The task is to find, among 10 crystals of space group I4_1md that contain oxygen, one with an elastic constant C13 of 135.12 GPa ± 2.00 GPa. The candidates are calculated one after another with MACE-MPA-0 in MACE.

Earlier calculations have already determined the mean nearest-neighbour distance of each candidate. These values are listed here.

```
candidate  mean nearest-neighbour distance (Å)
Ba2O3                                    2.208
ScTaO4                                   2.003
TiSiO4                                   1.806
HfVO4                                    1.955
TiRuO4                                   1.947
NbSiO4                                   1.813
IrSnO4                                   2.026
HfGeO4                                   1.930
VSiO4                                    1.799
GePbO4                                   1.944
```

For crystals of space group I4_1md that contain oxygen, earlier results suggest that a larger mean nearest-neighbour distance usually comes with a lower elastic constant C13, so the choice follows that trend. First, VSiO4 is calculated, with an elastic constant C13 of 176.11 GPa. The result is above the target. The next candidate should have a larger mean nearest-neighbour distance, and HfGeO4 (mean nearest-neighbour distance 1.930 Å) gives 135.30 GPa. After two runs, HfGeO4 is found to meet the target with 135.30 GPa.